Using the unnamed code and HSE06, the minimum optical phonon frequency of 9 crystals that contain lithium is calculated candidate by candidate until one reaches 267.5 cm⁻¹ within 4.0 cm⁻¹. The candidates, with their known mean atomic mass, are:

```
candidate      structure  mean atomic mass (u)
Li2ZnSiSe2S2          C2                    41
Li3N           ReO3 type                     9
LiAl2AgSe4           I-4                    61
LiNbO3               R3c                    30
LiAl2AgS4            I-4                    37
LiAgB2O4             I-4                    25
LiGaSeS       I2_12_12_1                    47
LiAgB2S4             I-4                    33
LiAgB2Te4            I-4                    81
```

Since earlier results for crystals that contain lithium show that a higher mean atomic mass mostly comes with a lower minimum optical phonon frequency, the mean atomic mass serves as a guide.

To start, we take LiAl2AgS4, which gives 70.2 cm⁻¹.

As the value falls short of the target, the next candidate should have a lower mean atomic mass. This is Li3N, at 9 u, which gives 268.3 cm⁻¹.

Since this crystal meets the target, the search is complete after two runs.